Calculations with LDA in SIESTA are used to find the share of Si replaced by C at which the density of Si (diamond) comes to 2.922 g/cm³, to within 0.060 g/cm³. Calculations are available only at 0, 37.5, 62.5, 75 and 100 %.

A first calculation at 0 % yields 2.345 g/cm³.
A value that is too low at the very edge of the range leaves only one direction open. Accordingly, 37.5 % is tried next, with a result of 2.964 g/cm³.
The result meets the target of 2.922 g/cm³ within the tolerance, so the search stops after two runs.